## Determination of the thickness of a film with (11-20) faces at which Mg4TeSeS2 (P3m1) attains a specified band gap

This entry documents a search for the thickness of a film with (11-20) faces at which Mg4TeSeS2 (P3m1) attains a band gap of 2.53 eV (tolerance 0.04 eV), using PBE in GPAW. The crystal structures were relaxed beforehand with PBEsol. The search is restricted to the computed settings, namely 4.2, 6.3, 8.4 and 10.5 Å.

A first calculation at 6.3 Å gives 2.60 eV.
The value is too high, and a single point does not indicate the direction of change. A second run at 8.4 Å gives 2.50 eV.
This is within the tolerance, and the search ends here.